Sought: the pressure that gives Ga3AsP2 (P3m1) a refractive index of 3.31 ± 0.01. Method: PBEsol. Program: VASP. Calculations are available only at 2, 4, 6 and 8 GPa.

An initial calculation at 2 GPa gives 3.37.

Run 1 was placed at a boundary setting and returned a value above the target. All remaining candidates lie on one side of it. The next run, at 4 GPa, returned 3.33.

A further step in the same direction, to 6 GPa, gives 3.31.

This satisfies the tolerance for the target value 3.31, and the search ends after three runs.

All runs described above are listed below in the order in which they were carried out.

| pressure (GPa) | long-wavelength refractive index |
|---|---|
| 2 | 3.37 |
| 4 | 3.33 |
| 6 | 3.31 |